# Finding the biaxial strain in the (001) plane that gives MgSn5O6 (P4mm) a chosen minimum direct gap

For MgSn5O6 (P4mm), we look for the biaxial strain in the (001) plane at which the minimum direct gap equals 1.626 eV within 0.005 eV. Each run uses r2SCAN+rVV10 in VASP 6.6.1. All structures enter these calculations after a prior relaxation with r2SCAN+D3(BJ). We can run the calculation only at -1.5, -0.75, 0, +0.75 and +1.5 %.

A first calculation at 0 % returns 1.604 eV. The result lies below the target. Since a single run does not show the direction, we try +1.5 % next and obtain 1.650 eV.

From a linear estimate through the last two points, the target lies at about +0.72 %. At +0.75 %, the closest available setting, the calculation gives 1.627 eV. The value falls within the tolerance, which concludes the search.

All runs from the preceding discussion appear in the table below in the order of their execution.

```json
[
  {"strain (%)": 0, "minimum direct gap (eV)": 1.604},
  {"strain (%)": 1.5, "minimum direct gap (eV)": 1.650},
  {"strain (%)": 0.75, "minimum direct gap (eV)": 1.627}
]
```